What biaxial strain in the (0001) plane gives Ge3Sn3N8 (P-6) the band gap we are after

Calculations with PBE, run in GPAW, are used to find the biaxial strain in the (0001) plane that brings the band gap of Ge3Sn3N8 (P-6) to 0.68 eV, allowing 0.03 eV either way. Any answer has to come from a short list, since runs are available at -2.4, -1.2, 0, +1.2 and +2.4 % and nowhere in between.

Starting at +2.4 %, we obtain 0.20 eV. The search began at an extreme setting, and the result came out too low. That leaves settings on one side only. Trying +1.2 % next gives 0.40 eV. A straight line through the last two runs reaches the target at about -0.5 %. The nearest available setting is 0 %, which gives 0.56 eV. Drawing a straight line through the two most recent results puts the target near -0.9 %. We run at -1.2 %, the closest setting on offer, and get 0.69 eV. This falls within the tolerance of the target, and the search ends after four runs.